Goal: find the biaxial strain in the (0001) plane at which the volume per atom of GeSnTe2 (R3m) equals 28.9 Å³ to within 0.1 Å³. Method: PBEsol calculations in VASP 6.6.1. Runs can be done at -2, -1, 0, +1 and +2 %, and at no other setting.

The first run, at 0 %, gives 28.6 Å³. At this point the result is too low. It is known that stretching a crystal usually gives it more volume. Applying this, the next setting is +1 %, and the run gives 28.9 Å³. This lies within the tolerance around the target, and the search is complete after two runs.